**Dependence of the minimum direct gap of Nb2MoO8 (Cmm2) on biaxial strain in the (001) plane**

For Nb2MoO8 (Cmm2), the biaxial strain in the (001) plane was sought at which the minimum direct gap equalled 2.003 eV to within 0.010 eV. The minimum direct gap was calculated with SCAN using VASP 6.6.1. The calculations used structures that had previously been relaxed with HSE06. The calculations were restricted to 0, +1, +2 and +3 %, and no other settings were available.

Starting at +3 %, the calculation gave a value of 1.932 eV. Since the first run already lay at an end of the range and fell below the target, the remaining choices lay on a single side. The search moved to +1 %, where the result was 2.074 eV. A linear estimate put the target at approximately +2.0 %. The closest setting that could be used was +2 %, where the result was 2.001 eV. As this was within the tolerance, the search stopped at that point.